## Finding the pressure that gives CaMg2Bi2 (P-3m1) a chosen lattice parameter c

This search looks for the pressure at which the lattice parameter c of CaMg2Bi2 (P-3m1) equals 7.3135 Å, to within 0.0100 Å. All runs are done with PET-OMAD-S in UPET 0.3.1. Only 0, 1, 2 and 4 GPa are possible as settings for the runs.

The first run, at 0 GPa, gives 7.5985 Å.

The current result is too high, and pressure usually shortens the lattice parameters. The search therefore continues with 1 GPa, which gives 7.5171 Å.

Drawing a straight line through the last two results puts the target near 3.5 GPa. The next run is at 4 GPa, the nearest setting available, and gives 7.3194 Å.

This result is close enough to the target, so no further run is needed.